Identifying a crystal with a specified electron affinity among films with (001) faces

We sought the crystal among 10 films with (001) faces whose electron affinity is 0.8 eV, within 0.2 eV. The electron affinity was calculated for one candidate at a time with LDA in Quantum ESPRESSO. The band gap of each candidate is known from earlier calculations and is listed below.

| candidate | crystal structure | film | band gap (eV) |
|---|---|---|---|
| WPbO4(001) | I4_1/a | 11.6 Å | 2.6 |
| SiGe(001) | Pmma | 16.5 Å, H-capped | 0.7 |
| MgTi2O5(001) | Cmcm | 14.8 Å | 2.3 |
| AgTcO4(001) | I4_1/a | 5.5 Å | 1.0 |
| RbF(001) | rock salt | 13.7 Å | 5.1 |
| Al2O3(001) | C2/m | 10.9 Å | 2.9 |
| NaF(001) | rock salt | 11.3 Å | 6.0 |
| SiGeO4(001) | P-42_1m | 11.1 Å | 1.1 |
| SiO2(001) | P4_12_12 | 8.5 Å | 3.7 |
| SrS(001) | rock salt | 11.8 Å | 2.2 |

The search is guided by a trend seen in earlier results for films with (001) faces. In these, a larger band gap is mostly accompanied by a smaller electron affinity. The first candidate was Al2O3(001), with an electron affinity of 4.0 eV. With the result above the target, we turned to RbF(001), whose band gap of 5.1 eV is larger. It yielded 0.9 eV. It is therefore the crystal that was looked for. The search required two runs.